### Matching a target change in volume per atom within point defects in crystals that contain arsenic

Question: which of 11 point defects in crystals that contain arsenic has a change in volume per atom of 1.234 %, within 0.090 %? The change in volume per atom is calculated with GFN1-xTB in tblite 0.8.0, one candidate at a time.

From earlier calculations, the candidates have the following distances to the site's neighbours:

| candidate | crystal structure | defect | mean distance to neighbours (Å) |
|---|---|---|---|
| Al8As5P3 | Cm | C-doped, cell of 32 atoms | 2.0801 |
| Al5As2P3 | I-4m2 | Si-doped, cell of 50 atoms | 2.3686 |
| Al2AsP | R3m | Te-doped, cell of 28 atoms | 2.6432 |
| GaAlAs2 | Cm | Bi-doped, −0.8% biaxial strain in the (100) plane, cell of 32 atoms | 2.6400 |
| Al2In5AsP6 | Imm2 | Hg-doped, cell of 28 atoms | 2.6416 |
| GaInAsP | Cm | Te-doped, cell of 24 atoms | 2.7891 |
| Ga5As2P3 | R3m | Pb-doped, cell of 30 atoms | 2.7726 |
| Al2GaAsP2 | Imm2 | Mg-doped, cell of 30 atoms | 2.5077 |
| Al4Ga2AsP5 | Cm | Sn-doped, cell of 36 atoms | 2.6429 |
| Al2Ga3As5 | R3m | Sb-doped, cell of 40 atoms | 2.6200 |
| Al4As3P | P-43m | 8.33% Sn | 2.5307 |

For point defects in crystals that contain arsenic, earlier results suggest that the change in volume per atom is mostly larger where the distance to the site's neighbours is larger, so the choice follows the distance to the site's neighbours.

Starting with Mg-doped Al2GaAsP2, the calculated change in volume per atom is 0.628 %.

Since the result falls short of the target, the next candidate is chosen with a larger distance to the site's neighbours. This is Sb-doped Al2Ga3As5, with a distance to the site's neighbours of 2.6200 Å, and its calculation yields 0.886 %.

Linear estimate: a distance to the site's neighbours of about 2.7715 Å. Nearest remaining candidate Pb-doped Ga5As2P3 (2.7726 Å), result 2.538 %.

A straight line through the last two results puts the target at a distance to the site's neighbours of about 2.6521 Å. Of those left, Te-doped Al2AsP comes nearest (2.6432 Å) and gives 3.674 %.

Te-doped Al2AsP breaks the rule of thumb and moves away from the target. Since distance to the site's neighbours is not all that counts, the search goes on. To come down, the next choice is Bi-doped GaAlAs2, whose distance to the site's neighbours of 2.6400 Å is smaller. It gives 1.289 %.

The result meets the target of 1.234 %, which ends the search with this crystal.